# Search over biaxial strain in its plane for a target minimum direct gap in BiTeI (single layer)

The target is a minimum direct gap of 1.845 eV for BiTeI (single layer), within 0.008 eV. To find the biaxial strain in its plane that gives it, runs with PBE in VASP were made. Calculations can only be run at -0.75, 0, +0.75 and +1.5 %.

At 0 %, the first run gives 1.876 eV. The result exceeds the target. To find which way to move, a second run is made at -0.75 %, with 1.942 eV.

As the last step led away from the target, +0.75 % is tried next, giving 1.843 eV. This lies within the tolerance, and the search ends here.